**Which biaxial strain in the (100) plane brings Zn4CdSe5 (I-4m2) to the wanted mean nearest-neighbour distance?**

We calculate the mean nearest-neighbour distance of Zn4CdSe5 (I-4m2) with Stillinger-Weber in LAMMPS at several values of the biaxial strain in the (100) plane, and stop when it reaches 2.43 Å within 0.01 Å. We restrict the search to -3, -2, -1 and 0 %, since the setup allows runs at these settings only.

Our first run uses 0 % and returns 2.48 Å.

The current value is too high, and stretching a crystal usually moves its atoms apart. The next run therefore uses −2 % and returns 2.45 Å.

The last two runs define a straight line that meets the target at roughly −3.3 %. We take −3 %, the nearest available setting, and obtain 2.43 Å.

The value is close enough to 2.43 Å, so no further runs follow.